In this example, the question is which of 8 crystals of space group Pm has a minimum optical phonon frequency of 155 cm⁻¹, within 5 cm⁻¹. We calculate the minimum optical phonon frequency for one candidate at a time, using PBE in VASP 6.6.1. Here is the volume per atom of every candidate, taken from earlier calculations:

| candidate | volume per atom (Å³) |
|---|---|
| AlGa2AsN4 | 12.317 |
| Si5GeN8 | 10.944 |
| In4SbAsP2 | 29.666 |
| GaAl3N4 | 10.913 |
| Pt3IrSi4 | 15.088 |
| Mg2ZnCdO4 | 13.362 |
| Al7InN8 | 11.245 |
| Si7Sn | 22.061 |

Earlier results for crystals of space group Pm show that those with a larger volume per atom mostly have a lower minimum optical phonon frequency. We can use this to guide the choice.

First on the list is In4SbAsP2, which gives a minimum optical phonon frequency of 33 cm⁻¹. That falls short, so the next candidate is Pt3IrSi4, with a smaller volume per atom of 15.088 Å³. Its result is 32 cm⁻¹. Contrary to expectation, Pt3IrSi4 moved the result away from the target. The volume per atom alone does not decide the outcome, and the search goes on. Because the result is too low, we choose Si5GeN8, whose volume per atom of 10.944 Å³ is smaller. Its result is 153 cm⁻¹. This is the crystal we were looking for, so the search is finished.